## Thickness of a film with (001) faces needed to reach a target ionisation energy in YN (rock salt)

The task is to find the thickness of a film with (001) faces at which YN (rock salt) has an ionisation energy of 3.923 eV, to within 0.020 eV. The calculations use HSE06@PBE in GPAW. All structures were first relaxed with PBEsol. Only then were the listed properties calculated, with a different method. For this question, results exist at 4.9, 7.3, 9.7 and 12.1 Å only.

The search starts at 4.9 Å, and the value there is 3.620 eV. Run one used an extreme setting and fell short of the target. With only one direction left to try, 7.3 Å came next and gave 3.886 eV. The direction was right but the step too short. A run further on, at 9.7 Å, gives 3.894 eV. Going on in the same direction, the next calculation is at 12.1 Å. It gives 3.934 eV. The value is within the tolerance, which completes the search after four runs.